Task: among 11 crystals of space group R3m, find one with a minimum optical phonon frequency of 19.72 cm⁻¹, within 3.00 cm⁻¹. Method: RPBE. Program: SIESTA. One candidate per run. For each candidate, earlier calculations provide the volume per atom. These values are listed below.

| candidate | volume per atom (Å³) |
|---|---|
| Li3GaIn | 18.13 |
| MgHgTeSe | 33.86 |
| Mg2Zn3Cd2Se7 | 27.33 |
| AlInAs2 | 27.59 |
| CdPbTeSe | 30.66 |
| ZnHgSeS | 25.89 |
| Si3Sn | 24.70 |
| AlInBi2 | 38.20 |
| CsLaNF | 24.17 |
| ScGaO3 | 12.30 |
| ZnHgTeSe | 31.86 |

The choice uses a trend seen before in crystals of space group R3m. Crystals of this kind with a larger volume per atom mostly have a lower minimum optical phonon frequency.

CsLaNF is calculated first. The minimum optical phonon frequency is 41.76 cm⁻¹. Above the target. Next candidate: CdPbTeSe, with a larger volume per atom of 30.66 Å³. Result: 41.71 cm⁻¹. The last result is too high, so the search moves to a larger volume per atom. MgHgTeSe (33.86 Å³) gives 22.21 cm⁻¹. This crystal is the one sought. The search ends.